**Searching crystals with the antifluorite structure for a chosen maximum zone-centre phonon frequency without LO shift**

This page tracks a search among 11 crystals with the antifluorite structure. The goal is a maximum zone-centre phonon frequency without LO shift of 149.2 cm⁻¹, give or take 7.0 cm⁻¹. Candidates are calculated one by one with PBE in Quantum ESPRESSO.

The volume per atom of every candidate is already known from earlier calculations. Here they are.

\begin{tabular}{lr}
\hline
candidate & volume per atom (Å³) \\
\hline
Cs2S & 46.104 \\
Mg2Si & 21.442 \\
K2S & 34.253 \\
Na2S & 23.568 \\
Mg2Ge & 22.043 \\
V2Ni & 14.527 \\
Li2S & 15.477 \\
Mg2Pb & 27.592 \\
Pd2Si & 15.700 \\
Ga2Au & 19.853 \\
Mg2Sb & 27.802 \\
\hline
\end{tabular}

The choice is guided by earlier results for crystals with the antifluorite structure. They show that a larger volume per atom mostly comes with a lower maximum zone-centre phonon frequency without LO shift. We start with Na2S. The result is 196.3 cm⁻¹. The result is above the target. The next candidate should have a larger volume per atom. We take Mg2Sb, whose volume per atom is 27.802 Å³, and get 173.3 cm⁻¹. A linear estimate from the last two points suggests a volume per atom near 32.238 Å³. The closest remaining crystal is K2S, at 34.253 Å³. The result is 160.7 cm⁻¹. Since the value is too high, we look for a larger volume per atom. Cs2S has 46.104 Å³. It gives 118.8 cm⁻¹. The volume per atom range left open by the search is 34.253 Å³ to 46.104 Å³. This range follows from the results so far and the rule used to pick candidates. There are no untried candidates inside it. The search therefore ends here, after four runs. Of the crystals tried, K2S came closest with 160.7 cm⁻¹.